We require the biaxial strain in the (001) plane that brings the volume per atom of TaNbAs2 (Imm2) to 17.325 Å³ (tolerance 0.020 Å³). Runs were made with VASP at the r2SCAN level. Runs are limited to -1, -0.5, 0, +0.5 and +1 %, and no intermediate settings are available.

Starting at 0 %, the value obtained is 17.485 Å³. It is known that stretching a crystal usually gives it more volume. As the present value is too high, the next run uses −0.5 %, which returns 17.397 Å³. The last two runs, joined by a straight line, point to about −0.91 %. The run at −1 %, the nearest available, gives 17.317 Å³. That is close enough to the target, and the search stops at this point.